The goal is a mean nearest-neighbour distance of 2.0878 Å for Mo2N (R-3m), within 0.0020 Å. We vary the thickness of a film with (10-11) faces and calculate with PBEsol in VASP 6.6.1. Calculations are available only at 4.9, 7.4, 9.8 and 12.3 Å.

The first run, at 7.4 Å, gives 2.0751 Å. The value lies below the target. A second run, at 4.9 Å, gives 2.0483 Å and shows the direction. The value moved away from the target. We go to the other side, to 9.8 Å, and obtain 2.0872 Å. This is within the tolerance of the target, so the search stops.

The runs are summarized below in the order performed.

| thickness (Å) | mean nearest-neighbour distance (Å) |
|---|---|
| 7.4 | 2.0751 |
| 4.9 | 2.0483 |
| 9.8 | 2.0872 |